The aim was to find the biaxial strain in the (001) plane at which the strain normal to the plane of WP2 (Cmc2_1) reached 1.49 %, within 0.10 %. Calculations with PBEsol in the unnamed plane-wave code were used. Runs were possible only at -2, -1, +1 and +2 %.

The first run, at +2 %, gave -1.40 %.

The last value came out too low. As a crystal that is stretched in a plane usually gets thinner across it, the appropriate side was clear, and +1 % produced -0.72 %.

A straight line through the two latest runs gave about -2.3 % for the target, so the next run was at -2 %, the closest available. It gave 1.55 %.

This met the target: at -2 % the result was 1.55 %, after three runs.